Question: which of 8 crystals of space group R3 reaches a minimum direct gap of 1.621 eV, within 0.100 eV? I compute candidates one by one using r2SCAN in VASP.

Earlier calculations give the mean nearest-neighbour distance of each candidate:

\begin{tabular}{lr}
\hline
candidate & mean nearest-neighbour distance (Å) \\
\hline
Si13Ge & 2.36 \\
AlGa3S6 & 2.38 \\
K6NbVSe8 & 2.71 \\
Li2ZrWO6 & 1.95 \\
Hf3Si3N8 & 1.80 \\
Ga3PN2 & 2.03 \\
Sc2GaInO6 & 2.02 \\
In7As6P & 2.62 \\
\hline
\end{tabular}

For crystals of space group R3, earlier results show mean nearest-neighbour distance and minimum direct gap mostly moving in opposite directions: a larger mean nearest-neighbour distance usually means a smaller minimum direct gap. I pick candidates accordingly. The search begins with Sc2GaInO6, with a minimum direct gap of 3.922 eV. Too high. I pick K6NbVSe8, with a larger mean nearest-neighbour distance of 2.71 Å, and get 1.580 eV. This is the crystal I was looking for, so the search ends here.